We have 9 crystals of space group P2/m that contain oxygen and want the one whose shear modulus is 55.95 GPa, give or take 3.00 GPa. Each candidate is calculated separately with PBEsol in VASP.

The volume per atom of every candidate is available from previous calculations, listed below.

```
candidate  volume per atom (Å³)
KYSO                      21.55
Hf2SiGeO8                 10.52
AlGaCu2O4                 10.44
AlInCu2O4                 11.75
HfGeSn2O8                 11.54
Si3GeO8                    8.24
Li2GaInO4                  9.90
GaInAg2O4                 13.25
ScAlCu2O4                 11.26
```

Earlier results for crystals of space group P2/m that contain oxygen show that those with a larger volume per atom mostly have a lower shear modulus. That is a useful guide when choosing the next candidate.

1. Starting with HfGeSn2O8, the result is 99.87 GPa.
2. The result is above the target, so I moved to a crystal with a larger volume per atom, namely GaInAg2O4 (13.25 Å³). That gives 38.97 GPa.
3. A straight line through the last two results puts the target at a volume per atom of about 12.77 Å³. Of the remaining candidates, AlInCu2O4 comes nearest (11.75 Å³), and it gives 54.72 GPa.

So this crystal is the one, found after three runs.